## Adjustment of strain along [001] under uniaxial stress to obtain a given density in TiNbN2 (P4/mmm)

This section determines the strain along [001] under uniaxial stress at which the density of TiNbN2 (P4/mmm) reaches 7.013 g/cm³, within 0.007 g/cm³. The question is answered by calculations with PBEsol in Quantum ESPRESSO. Results can be obtained at -1.6, -0.8, 0, +0.8 and +1.6 %, and at no other settings.

An initial calculation at 0 % yields 7.045 g/cm³.
The result so far is too high. The relation that stretching a crystal usually lowers its density determines the side on which the search continues, and the calculation at +1.6 % yields 6.971 g/cm³.
A linear estimate based on the last two results places the target near +0.69 %. The run is therefore made at +0.8 %, the closest available setting, and yields 7.009 g/cm³.
The target is thereby reached within the tolerance, and the search closes after three runs.

The following table summarizes all runs in the order in which they were performed.

| strain (%) | density (g/cm³) |
|---|---|
| 0 | 7.045 |
| 1.6 | 6.971 |
| 0.8 | 7.009 |